Target for this series: a density of 2.14 g/cm³ for RbK5S6 (Amm2), within 0.01 g/cm³, by adjusting the biaxial strain in the (100) plane. Calculations are done with PBE+D3 in SIESTA 5.4.2. It should be recorded that runs were possible at -4.5, -3, -1.5 and 0 % and at no other settings.

A first calculation was made at 0 %. It gave 2.11 g/cm³. The present result is too low, and because stretching a crystal usually lowers its density, the appropriate side of the range is clear. The next run, at −3 %, returned 2.17 g/cm³. The last two results, joined by a straight line, indicate roughly −1.5 %. At −1.5 %, the closest setting, the result was 2.14 g/cm³. This result falls within the accepted tolerance around the target of 2.14 g/cm³. No further setting was tested.